Among 12 crystals of space group R-3m, we seek one with a minimum direct gap of 3.67 eV within 0.30 eV. The calculations use DD-RSH-CAM as implemented in VASP, one candidate at a time. We used structures relaxed previously with r2SCAN.

Each candidate is listed with its known mean atomic mass.

| candidate | mean atomic mass (u) |
|---|---|
| Ba3P2O8 | 46.3 |
| Ba3As2O8 | 53.1 |
| Mg2SeS | 39.9 |
| Sr2TeSe | 95.5 |
| MgHgO2 | 64.2 |
| CsBiTe2 | 149.3 |
| Ca2SeS | 47.8 |
| GaAl3N4 | 25.8 |
| LiBiTe2 | 117.8 |
| Ba3Ta2O8 | 69.4 |
| Ba2SeS | 96.4 |
| Sr2SeS | 71.6 |

Previous results on crystals of space group R-3m indicate that the minimum direct gap is mostly smaller where the mean atomic mass is higher. The search relies on this trend.

The first candidate is GaAl3N4. Its minimum direct gap comes out as 6.22 eV. Since the value is above the target, we try MgHgO2, with a higher mean atomic mass of 64.2 u. This gives 4.57 eV. The last two results define a straight line. It meets the target at a mean atomic mass of roughly 85.1 u. We take Sr2TeSe (95.5 u), the nearest candidate left, and obtain 3.62 eV. This crystal is therefore the one sought, and the search ends.